### Target effective electron mass in crystals that contain cadmium: a candidate search

Which of 17 crystals that contain cadmium has an effective electron mass of 0.38 mₑ, within 0.01 mₑ? This was determined by calculating the effective electron mass of one candidate at a time in VASP 6.6.1 with r2SCAN. The crystal structures had been relaxed beforehand with PBEsol, a different method from the one used here.

For each candidate, minimum direct gap is already known from earlier calculations and is listed here:

```
candidate,minimum direct gap (eV)
BaCdSbF (P4/nmm),0.6
CdPbSe2 (R-3m),1.1
MgCdTe2 (P-4m2),2.1
ZnCd3Te4 (Cm),1.4
Mg2Cd4Te3Se3 (P3m1),1.0
Cd2Si2Sb3P (C2),0.8
Mg2ZnCdSe4 (P3m1),1.9
CdPbTeSe (R3m),1.2
Li2CdSiO4 (C2/m),3.3
Al2CdSe4 (I-4),2.7
Li2CdGeO4 (C2/m),2.8
Cd2HgSe2S (Imm2),0.6
MgCd2Se2S (Cmc2_1),2.0
CdCN2 (I-42d),3.2
CdSnTeS (P3m1),1.3
MgCd3Se2S2 (Amm2),1.7
Sc2Zn2CdO6 (R3m),1.9
```

Earlier results for crystals that contain cadmium indicate that those with a larger minimum direct gap mostly have a larger effective electron mass, and the choice was guided by this. A first calculation for CdPbSe2 yields 0.20 mₑ. This is too low, so a crystal with a larger minimum direct gap is taken next: MgCd2Se2S, with a minimum direct gap of 2.0 eV. It gives 0.17 mₑ. For MgCd2Se2S, the result went the wrong way despite its minimum direct gap. Other factors besides minimum direct gap clearly play a part, so further candidates are calculated. To bring the result up, CdCN2 was tried, having a larger minimum direct gap of 3.2 eV. It gives 0.77 mₑ. Taking the last two results as a straight line, the target corresponds to a minimum direct gap of roughly 2.4 eV. MgCdTe2 (2.1 eV) is the nearest remaining candidate, and 0.16 mₑ is obtained for it. The linear estimate based on the last two points gives a minimum direct gap of about 2.5 eV. Among the candidates not yet calculated, Al2CdSe4 is closest at 2.7 eV. It gives 0.21 mₑ. The value is too low. A candidate with a larger minimum direct gap, Li2CdGeO4 at 2.8 eV, was calculated next and yields 0.38 mₑ. This is therefore the crystal that was being looked for, with the target of 0.38 mₑ met within tolerance.